### Finding the biaxial strain in the (001) plane at which Al2Os (I4/mmm) reaches a wanted in-plane stress

This search targets an in-plane stress of 4.9 GPa (within 0.5 GPa) for Al2Os (I4/mmm), varying the biaxial strain in the (001) plane. All runs use PET-OMAD-S in UPET 0.3.1. Runs can be performed at -1.6, -0.8, +0.8 and +1.6 %, but not at any intermediate setting.

At +0.8 %, the first result is 2.6 GPa. Given that more stretching needs more tensile stress, we step from a result that is too low to +1.6 %. There we find 5.0 GPa. This matches the target of 4.9 GPa within the tolerance, so the search ends. An interpolation between runs places exactly 4.9 GPa near +1.567 %.